Using PBEsol in GPAW, the volume per atom of Ge3C (P-4m2) is calculated at several values of the biaxial strain in the (110) plane until it comes to 16.77 Å³, within 0.05 Å³. The calculations are limited to -2.4, -1.2, 0, +1.2 and +2.4 %, and no other settings are possible.

We start at 0 % and obtain 16.86 Å³. The value so far is too high. Since stretching a crystal usually gives it more volume, the next setting should lie on the side that corrects this, so the next run uses -1.2 %. It gives 16.61 Å³. The best that the available settings offer is 0 %, with 16.86 Å³, and that is still outside the tolerance. The target 16.77 Å³ lies between the results for the neighbouring settings -1.2 % and 0 %. A straight line through those two results crosses the target at about -0.4 %.